Our goal: tune the number of layers until the electron affinity of GeSe (Pnma) comes to 3.739 eV, to within 0.020 eV. Each run is a rev-vdW-DF2 calculation done in Quantum ESPRESSO 7.5. Keep in mind that runs are possible only at 1, 2, 3 and 5 layers, and at no other setting.

Starting at 1 layer, we get 3.540 eV.

Since the first run sat at one end of the range and its value was already too low, there is only one direction left to go. So we move to 2 layers, which gives 3.734 eV. This is close enough to 3.739 eV, and we can stop after two runs.